This page records a search among 9 crystals of four elements for a refractive index of 1.81, within 0.04. Each candidate is calculated in turn with PBE in VASP 6.6.1.

The band gap of each candidate, known from earlier calculations, is listed in the table below.

<table>
<tr><th>candidate</th><th>structure</th><th>band gap (eV)</th></tr>
<tr><td>Na3LiBr3Cl</td><td>R3m</td><td>4.267</td></tr>
<tr><td>Zr2TiPb3O9</td><td>P3m1</td><td>2.854</td></tr>
<tr><td>MgPbTeSe</td><td>P3m1</td><td>0.860</td></tr>
<tr><td>Cs2ScAgCl6</td><td>Fm-3m</td><td>3.291</td></tr>
<tr><td>Zn2Be2TeSe3</td><td>Pmm2</td><td>1.504</td></tr>
<tr><td>KScPBr</td><td>R3m</td><td>2.120</td></tr>
<tr><td>MgCdSn2O6</td><td>R3</td><td>1.597</td></tr>
<tr><td>ZrTiGe2O6</td><td>I4mm</td><td>1.720</td></tr>
<tr><td>K2PH4N</td><td>Pm</td><td>2.075</td></tr>
</table>

Earlier results for crystals of four elements show that those with a larger band gap mostly have a lower refractive index. This was used to guide the choice of candidates. For Na3LiBr3Cl, the first candidate, a refractive index of 1.53 is calculated. The result is below the target. Cs2ScAgCl6, whose band gap is smaller (3.291 eV), is calculated next, and 1.83 is obtained. This crystal is therefore the one that was sought, and the search ends after two runs.